### Target band gap in crystals that contain nitrogen: a candidate search

Among 13 crystals that contain nitrogen, one with a band gap of 2.606 eV (within 0.100 eV) is sought. Candidates are calculated one after the other with revPBE+D3 in GPAW. Geometries were taken from a previous relaxation with PBE. For each candidate, the mean atomic mass is already available:

| candidate | structure | mean atomic mass (u) |
|---|---|---|
| Al2Ga3InN6 | P-4m2 | 38.5 |
| Ga4AsP2N | Pm | 53.7 |
| Si2GeN4 | spinel | 26.4 |
| Al2GaInN4 | Pm | 36.8 |
| Ga4AsN3 | Pmm2 | 49.5 |
| Si3N4 | P6_3/m | 20.0 |
| Al2Ga3In3N8 | P3m1 | 45.0 |
| InBSbN | R3m | 65.3 |
| AlGaAsN | Pmm2 | 46.4 |
| Si2GeN4 | Pm | 26.4 |
| Si3Ge3N8 | R-3m | 29.6 |
| AlInSbN | R3m | 69.4 |
| Si3N4 | Fd-3m | 20.0 |

For crystals that contain nitrogen, earlier results show that a higher mean atomic mass mostly goes with a smaller band gap. This was used to guide the choice. The first candidate is InBSbN, for which a band gap of 0.000 eV is obtained. Too low a value is obtained, so the search moves to a lower mean atomic mass. Al2Ga3InN6, at 38.5 u, gives 1.436 eV. This is too low, so a crystal with a lower mean atomic mass is taken next: Si2GeN4 (spinel), with a mean atomic mass of 26.4 u. It gives 3.045 eV. The linear estimate based on the last two points gives a mean atomic mass of about 29.7 u. Among the candidates not yet calculated, Si3Ge3N8 is closest at 29.6 u. It gives 2.586 eV. The search therefore stops here, since this is the crystal that was sought.